Our goal here is a volume per atom of 11.600 Å³ for La2AlRuO6 (P4/mmm), within 0.040 Å³. We vary the pressure and calculate each setting with MACE-MPA-0 in MACE 0.3.16. We can only run calculations at 0, 4, 8 and 16 GPa, so those are the settings we have to work with.

We start at 0 GPa and get 11.894 Å³.

Right now we are too high. Here the physics helps: pressure lowers the volume per atom. That points us to 8 GPa, which gives 11.473 Å³.

If we draw a straight line through the last two points, it reaches the target near 5.6 GPa. We run the closest available setting, 4 GPa, and get 11.674 Å³.

The results for the neighbouring settings 4 GPa and 8 GPa straddle 11.600 Å³, but neither comes within the tolerance. 4 GPa is the closer of the two and gives 11.674 Å³. Joining the two results with a straight line, we reach 11.600 Å³ at about 5.5 GPa.